For 12 single layers, the question is which one reaches an ionisation energy of 6.984 eV within 0.080 eV. One candidate after another is calculated with HSE06+D3(BJ), using VASP 6.6.1. Structural relaxation preceded the calculations and was carried out with PBE+D3(BJ). For each candidate, the band gap is known from earlier calculations and is given here.

```
candidate  band gap (eV)
Bi2Te3              1.51
GaS                 3.36
Sb2Te2Se            0.99
Bi2S3               1.76
SnS2                2.43
InS                 2.84
MgI2                4.60
PbO                 3.70
BiSbBr6             3.30
InTe                2.35
Bi3SbTe6            1.34
SnSeS               1.65
```

Guided by earlier results for single layers, in which a larger band gap mostly came with a higher ionisation energy, the search picks its candidates accordingly.

The search starts with Bi2Te3, whose ionisation energy is found to be 5.742 eV.

Since the result falls short of the target, the next candidate is BiSbBr6, with a larger band gap of 3.30 eV. Its result is 7.351 eV.

A linear estimate puts the target at a band gap of about 2.89 eV. Of the remaining crystals, InS is nearest, at 2.84 eV, and it yields 6.953 eV.

The result matches the target of 6.984 eV within the tolerance, so this is the crystal that was looked for.